Goal: a band gap of 4.694 eV, within 0.100 eV. Candidates: 10 crystals that contain chlorine. Method: HSE06@PBE in GPAW, one candidate per run. All structures had been relaxed with r2SCAN first. That is a different method from the one used here.

The candidates and their known mean atomic mass are listed here.

| candidate | structure | mean atomic mass (u) |
|---|---|---|
| Cd4CCl4 | I4/mmm | 67.1 |
| RbK2BiCl6 | Fm-3m | 58.5 |
| Cs6IClO2 | P-6m2 | 99.2 |
| Rb2KAsCl3F3 | Fmm2 | 44.8 |
| KAuCl4 | P2_1/c | 63.0 |
| CsGeCl3 | cubic perovskite | 62.4 |
| CsPbICl2 | P4/mmm | 107.6 |
| Li2BrCl | P4/mmm | 32.3 |
| NaLiSn4Cl10 | I422 | 53.7 |
| KSn2Cl5 | I4/mcm | 56.7 |

Earlier results for crystals that contain chlorine help here. In these, the band gap is mostly smaller when the mean atomic mass is higher.

Start with KAuCl4. The result is 2.751 eV. This is too low, so we need a lower mean atomic mass. Li2BrCl has 32.3 u. Its result is 6.816 eV. Draw a straight line through the last two results. It meets the target at a mean atomic mass of about 48.3 u. So we try Rb2KAsCl3F3, whose mean atomic mass is 44.8 u. It gives 4.596 eV. This crystal matches the target. The search ends.